Among 10 films that contain titanium, one with a minimum direct gap of 2.65 eV is sought. The tolerance is 0.10 eV. Candidates are calculated one after the other with PBE in the unnamed plane-wave code.

Earlier calculations supply the mean nearest-neighbour distance. The table gives it for every candidate.

```
candidate,crystal structure,film,mean nearest-neighbour distance (Å)
ZrTiN2O(010),Cc,10.8 Å,1.969
ZrTi3O8(010),Cmmm,10.0 Å,1.924
Sr3Ca3Ti6Se4O14(100),–,"8 Å, Se at the surface",2.096
Sr2ZrTiO6(100),I4/m,11.4 Å,2.057
TiO2(001),Pnma,18.1 Å,1.848
TiNbO4(100),P-42_1m,9.5 Å,1.904
MgTiO3(0001),R-3,18.7 Å,1.886
Mg2TiGeO6(0001),–,"9 Å, Ge at the surface",1.843
TiSiO4(100),Cmmm,6.3 Å,1.761
TiSiC2(11-20),P3m1,6.4 Å,1.890
```

Earlier results for films that contain titanium show a trend. Those with a larger mean nearest-neighbour distance mostly have a smaller minimum direct gap. This guides the choice. The rule applies only to films that contain titanium. The opening candidate is TiSiO4(100), with a result of 3.36 eV. This lies above the target. The search moves to a larger mean nearest-neighbour distance. The candidate is Mg2TiGeO6(0001) (1.843 Å), and it gives 3.48 eV. Against the rule of thumb, Mg2TiGeO6(0001) moved the value away from the target. The mean nearest-neighbour distance does not settle everything. The search carries on. To bring the value down, ZrTi3O8(010) is chosen for its larger mean nearest-neighbour distance of 1.924 Å. It yields 1.55 eV. A linear estimate from the last two results points to a mean nearest-neighbour distance near 1.878 Å. The closest candidate left is MgTiO3(0001), with 1.886 Å. Its result is 2.30 eV. Drawn straight through the last two results, the line meets the target near 1.868 Å in mean nearest-neighbour distance. TiO2(001) comes nearest of the rest, at 1.848 Å. The value is 2.71 eV. This is the crystal sought. The search is complete.